At which biaxial strain in the (001) plane does HfSi4GeN8 (I-4) have a volume per atom of 11.14 Å³? Tolerance 0.03 Å³. Runs use GFN1-xTB in tblite 0.8.0. The available settings are -4.5, -3, -1.5 and 0 %. Nothing in between can be run.

First calculation at 0 % gives 11.31 Å³. The result is too high. From physics, stretching a crystal usually gives it more volume. So the search goes to -1.5 %. It gives 11.19 Å³.

Still short of target. Pushed on to -3 %. Result is 11.06 Å³. No setting meets the target. The target of 11.14 Å³ lies between the results for -3 % and -1.5 %. Neither result is within the tolerance. The closest is -1.5 %, with 11.19 Å³. A straight line between the two results reaches 11.14 Å³ at about -2.1 %.